## Screening crystals that contain manganese for a target net spin moment per atom

Which of 8 crystals that contain manganese has a net spin moment per atom of 0.7 μB, within 0.1 μB? Candidates are calculated one at a time with LDA in FLEUR. All calculations use structures relaxed earlier with PBEsol. The density of states near the Fermi level of every candidate is known from earlier calculations and is listed below.

```json
[
  {"candidate": "Mn2CoIrGe2 (P-6m2)", "DOS within 0.2 eV of the Fermi level (states/eV per atom)": 0.76},
  {"candidate": "TiMnCo2 (Heusler)", "DOS within 0.2 eV of the Fermi level (states/eV per atom)": 0.56},
  {"candidate": "MnFe5 (P-3m1)", "DOS within 0.2 eV of the Fermi level (states/eV per atom)": 1.25},
  {"candidate": "MnFeNiPt (P4mm)", "DOS within 0.2 eV of the Fermi level (states/eV per atom)": 1.19},
  {"candidate": "MnRh2Si (Heusler)", "DOS within 0.2 eV of the Fermi level (states/eV per atom)": 0.55},
  {"candidate": "YScMn2O6 (P-3m1)", "DOS within 0.2 eV of the Fermi level (states/eV per atom)": 0.15},
  {"candidate": "MnCo2Si (Heusler)", "DOS within 0.2 eV of the Fermi level (states/eV per atom)": 0.38},
  {"candidate": "Mn3PdN (Pm-3m)", "DOS within 0.2 eV of the Fermi level (states/eV per atom)": 1.40}
]
```

The choice is guided by earlier results for crystals that contain manganese: a higher density of states near the Fermi level there mostly comes with a larger net spin moment per atom.

Run 1: MnFeNiPt, giving 1.7 μB. Since the value is too high, the next candidate is YScMn2O6, whose density of states near the Fermi level is lower (0.15 states/eV per atom). Result: 0.8 μB. YScMn2O6 meets the target with 0.8 μB.